Minimum direct gap of Zn2SiO4 (I-42d) as a function of biaxial strain in the (001) plane

The aim is to set the biaxial strain in the (001) plane so that Zn2SiO4 (I-42d) reaches a minimum direct gap of 4.732 eV, to within 0.005 eV. Calculations with HSE06@PBE in GPAW are used for this. Before these calculations, each crystal structure had been relaxed with r2SCAN. Calculations can be run at -1.5, -0.75, 0, +0.75 and +1.5 %, and at no other setting.

At 0 %, the starting point, the value is 4.754 eV. That is too high. A second point is needed to see the trend. At +1.5 % the value is 4.702 eV. A linear estimate from the last two points puts the target near +0.63 %. We run at +0.75 %, the closest setting on offer, and get 4.731 eV. That lies within the tolerance. The search is complete after three runs.